## Finding the biaxial strain in the (001) plane at which Si3GeO8 (C2/m) has a desired mean nearest-neighbour distance

Using UPET 0.3.1 with PET-OMat-S, we searched for the biaxial strain in the (001) plane that brought the mean nearest-neighbour distance of Si3GeO8 (C2/m) to 1.812 Å, within a tolerance of 0.001 Å. Only the settings 0, +0.8, +1.6 and +2.4 % were available for the calculations.

A first calculation was performed at +0.8 % and yielded 1.794 Å. The value obtained so far was too low. Since stretching a crystal usually moves its atoms apart, the search moved to +1.6 %, which gave 1.803 Å. A linear estimate based on the last two runs gave about +2.40 %, and the next calculation was made at the nearest setting, +2.4 %. It gave 1.811 Å. With this value within the tolerance, the search ended.